We look for the pressure that brings the density of AlRuBi2O6 (Fm-3m) to 9.467 g/cm³, within 0.020 g/cm³, calculating each setting with PBEsol in GPAW. The settings available for the runs are 0, 2, 4, 6 and 8 GPa, and no others.

We start at 0 GPa and get 9.377 g/cm³. Because pressure raises the density and the current value is too low, the next setting to try is 2 GPa. This yields 9.467 g/cm³. This meets the target of 9.467 g/cm³ within the tolerance. The search is complete.